Calculations with GFN1-xTB in tblite are used to find the strain along [010] under uniaxial stress at which Si3Ge2 (C2/m) has a band gap of 0.240 eV, within 0.005 eV. Runs are restricted to -3, -2, -1 and 0 %.

A value of 0.202 eV results from the initial run at -3 %. -2 % was chosen next and gave 0.237 eV. It was selected because the first run, made at an extreme setting, gave a value that was too low, which leaves only the settings on one side. With this, 0.240 eV is reached within the tolerance, and no further setting is tried.